**Finding the strain along [110] under uniaxial stress that gives AlGa2As3 (I-4m2) a set volume per atom**

The strain along [110] under uniaxial stress is sought at which the volume per atom of AlGa2As3 (I-4m2) comes to 23.97 Å³ (tolerance 0.01 Å³). Method: PBE in VASP. Only the settings 0, +1, +2 and +3 % are available for runs.

At 0 %: 23.68 Å³. Value too low. Since stretching a crystal usually gives it more volume, next: +1 %, giving 23.77 Å³. A straight line through the last two runs reaches the target near +3.2 %. The nearest available setting, +3 %, gives 23.97 Å³. This lies within the tolerance. Done after three runs.